Screening crystals of two elements for a target minimum direct gap

Among 10 crystals of two elements, the aim is to find one with a minimum direct gap of 4.221 eV, within 0.100 eV. The minimum direct gap is calculated with SCAN in VASP, one candidate at a time. All calculations start from structures that had been relaxed with r2SCAN.

The mean atomic mass is already known for every candidate. The table below lists it.

```
candidate           mean atomic mass (u)
CaH2 (Pnma)                         14.0
Sb3N5 (Imm2)                        54.4
Ga2Te5 (I4/m)                      111.1
Cs2Te3 (Cmc2_1)                    129.7
GaAs (zinc blende)                  72.3
SiC (wurtzite)                      20.0
ZnO (rock salt)                     40.7
Si3Ge (C2/m)                        39.2
Sr3As4 (Fdd2)                       80.4
SnS2 (Fd-3m)                        60.9
```

Earlier work on crystals of two elements links the mean atomic mass to the minimum direct gap inversely. Where the mean atomic mass is higher, the minimum direct gap mostly falls. This guides the selection.

First, GaAs is examined. Its minimum direct gap is 0.667 eV.

Too low a value calls for a lower mean atomic mass. The candidate CaH2, with 14.0 u, is calculated next and gives 4.231 eV.

It meets the target of 4.221 eV within the tolerance. The search ends after two runs.